### Finding the biaxial strain in the (0001) plane that gives SnPbSbCl (R3m) a chosen volume per atom

For SnPbSbCl (R3m), we search for the biaxial strain in the (0001) plane that brings the volume per atom to 29.53 Å³, allowing a deviation of 0.02 Å³. All runs use PBEsol in VASP. Only the following settings are available for runs: -1, 0, +1 and +2 %.

Starting at 0 %, we find 29.68 Å³. The value so far is too high. Since stretching a crystal usually gives it more volume, the next setting should be -1 %. The run at -1 % gives 29.52 Å³. With 29.52 Å³ at -1 %, the target is met. In total we needed two runs. An interpolation between the runs places the exact value of 29.53 Å³ at about -0.94 %.